Among 8 crystals that contain aluminium, we look for one with a formation energy of -1.243 eV/atom, to within 0.040 eV/atom. Candidates are calculated one after another with PBE in VASP.

Table: volume per atom for each candidate, taken from earlier calculations.

| candidate | structure | volume per atom (Å³) |
|---|---|---|
| VAl2Ni9 | P4/mmm | 11.18 |
| Al5W3 | P4/mmm | 15.43 |
| ScAlGa6In4N12 | Cm | 13.32 |
| AlCu2Pt | C2/m | 13.51 |
| Al2GaInO6 | R3 | 10.13 |
| ScCr6AlGe5 | P-6m2 | 14.09 |
| Er6Al16Ni7 | Fm-3m | 16.30 |
| MgAl2Cu | Cmcm | 16.63 |

Earlier results for crystals that contain aluminium show that those with a larger volume per atom mostly have a higher formation energy. This guides the choice of the next candidate.

Starting with Al2GaInO6, the formation energy comes out as -2.314 eV/atom.

This is too low, so the next candidate has a larger volume per atom: ScAlGa6In4N12, at 13.32 Å³. It gives -0.371 eV/atom.

Linear estimate for the volume per atom: about 11.89 Å³. The nearest remaining candidate, VAl2Ni9 at 11.18 Å³, gives -0.396 eV/atom.

The search ends without a match. From the results so far and the rule that guided the search, the wanted crystal should have a volume per atom between 10.13 Å³ and 11.18 Å³. None of the untried candidates falls in that range. The closest result is that of VAl2Ni9, with -0.396 eV/atom.